Which biaxial strain in the (0001) plane brings the band gap of GaAlN2 (P3m1) to 4.344 eV, within 0.006 eV, was established by successive G0W0@PBEsol calculations with VASP. Before the calculations, the structures were relaxed with PBEsol. Calculations are available only at -1, -0.5, 0 and +0.5 %, so the search is confined to these settings.

The first calculation, at 0 %, gives 4.298 eV. Since the value falls short of the target and one run gives no indication of direction, the next calculation is placed at −0.5 %, yielding 4.328 eV.

A straight line through the last two results reaches the target at about −0.77 %. The nearest available setting is −1 %, which gives 4.356 eV. Although the target of 4.344 eV lies between the values obtained at the neighbouring settings −1 % and −0.5 %, neither value is within the tolerance, so the search found no setting. The nearest result, 4.356 eV, belongs to −1 %, and interpolating along a straight line gives about −0.79 % as the point where the target would be reached.

A summary of every run described above, listed in chronological order, is provided in the table below.

```
strain (%)  band gap (eV)
0                   4.298
−0.5                4.328
−1                  4.356
```